## A hunt through crystals that contain lanthanum for a given effective electron mass

This search runs through 12 crystals that contain lanthanum, one LDA calculation in VASP 6.6.1 at a time, until an effective electron mass of 0.99 mₑ, within 0.02 mₑ, turns up. A prior relaxation with PBEsol fixes the crystal structures used here. From earlier calculations, the minimum direct gap of each candidate is known. The values are as follows.

```
candidate	structure	minimum direct gap (eV)
NaLaHf2O6	I-42m	4.0
LaYSc2O6	I-42m	3.2
La3YSc4O12	Im-3m	2.6
La2HfZnO6	Fm-3m	2.3
Ca2LaNbO6	Pmm2	2.5
La2AlGaO6	I4/m	3.6
LaTaO4	Pmn2_1	4.1
La2Ti2O7	Fd-3m	2.8
La2YScO6	Amm2	3.6
LaLuTa2O8	C2	4.0
La2ZrZnO6	Fm-3m	2.1
BaLaBiI8	C2	1.2
```

Earlier data on crystals that contain lanthanum suggest that the minimum direct gap and the effective electron mass rise together: a larger minimum direct gap mostly comes with a larger effective electron mass. The choice of candidates follows this. We begin with BaLaBiI8, which gives 0.49 mₑ. Since the value lies below the target, we choose La2Ti2O7 for its larger minimum direct gap, 2.8 eV. Its result is 0.88 mₑ. A linear estimate places the target at a minimum direct gap of about 3.3 eV. The candidate nearest to that is LaYSc2O6, at 3.2 eV, and it gives 0.99 mₑ. That matches the target of 0.99 mₑ, and the search ends after three runs.